The question addressed was at what pressure the density of AlCu (CsCl type) would be 5.960 g/cm³, with a tolerance of 0.020 g/cm³. It was answered by a series of PBE calculations in Quantum ESPRESSO. Runs were possible only at the following settings: 0, 2, 4, 6 and 8 GPa.

Starting at 0 GPa, the calculation gave a value of 5.642 g/cm³. The current value was too low, and because pressure raises the density, the search turned to the side this implied. At 2 GPa the result was 5.705 g/cm³.

A linear estimate put the target at approximately 10.1 GPa. The closest setting that could be used was 8 GPa, where the result was 5.973 g/cm³. The value was within the tolerance, so the search concluded after three runs.

The runs were made in the order shown in the table below.

```
pressure (GPa)  density (g/cm³)
0                         5.642
2                         5.705
8                         5.973
```